Which of 15 crystals of three elements has a volume per atom of 6.30 Å³, within 0.70 Å³? The volume per atom is calculated with LDA in Quantum ESPRESSO 7.5, one candidate at a time. The mean atomic mass of each candidate is already known and is listed below.

```
candidate          mean atomic mass (u)
Y3SnC (Pm-3m)                        79
Ba3CdO4 (Pm-3m)                      74
LiZnSb (P6_3mc)                      65
ZrHfBe10 (P6/mmm)                    30
SnTeSe (P3m1)                       108
Hf3Si3N8 (Imm2)                      52
ZrNi2Si2 (I4/mmm)                    53
HfMoP2 (P-3m1)                       84
AgInTe2 (I-42d)                     119
AlCo2Mo (P4/mmm)                     60
Ga2InAs3 (P3m1)                      80
YInAg4 (F-43m)                      106
Y3PbC (Pm-3m)                        97
AlB5N6 (Cm)                          14
Li2SiN2 (I4/mmm)                     14
```

Guiding the choice here is a trend from earlier results for crystals of three elements, in which a higher mean atomic mass mostly comes with a larger volume per atom.

1. Starting with ZrNi2Si2, the volume per atom comes out as 13.09 Å³.
2. Since the result is too high, AlB5N6 is chosen for its lower mean atomic mass (14 u). It gives 6.46 Å³.

That value lies within the tolerance, and the search among crystals ends here after two runs.